The task is to find the pressure at which the effective electron mass of BaZrAl2O6 (R32) reaches 1.55 mₑ, within 0.03 mₑ. We answer this with PBEsol calculations in ABINIT. The available settings are 0, 1.5, 3 and 4.5 GPa. Nothing in between can be computed.

At 0 GPa, our first calculation gives 1.00 mₑ. The first run, at the outermost setting, gave a value that is too low. With that, the search can only move in one direction. Next comes 3 GPa, with a result of 1.27 mₑ.

We moved in the right direction but are not there yet. The next run, further on at 4.5 GPa, gives 1.56 mₑ. At 4.5 GPa the value is 1.56 mₑ, which is close enough to 1.55 mₑ. This took three runs.